I wanted to find the share of Ge replaced by Si at which the mean nearest-neighbour distance of Pt3Ge2 (Cmcm) reaches 2.5802 Å, within 0.0008 Å, using PET-OMat-S calculations in UPET. I can only run calculations at the following settings: 0, 25, 50, 75 and 100 %.

I began with a run at 100 %, which gave 2.4951 Å. I started at the end of the available range and got a value that was too low. That leaves only the settings on one side, and I continued with 50 %, which gave 2.5027 Å. The value moved the right way, but not enough. The next run, at 25 %, gave 2.5780 Å. I continued in the same direction to 0 %, since the previous step had not gone far enough. It gave 2.5819 Å. This search stops without a setting that meets the tolerance. The target of 2.5802 Å falls between the results of the adjacent settings 0 % and 25 %, and neither is close enough. The best available is 0 %, which gave 2.5819 Å. A linear estimate between them places the target at about 11 %.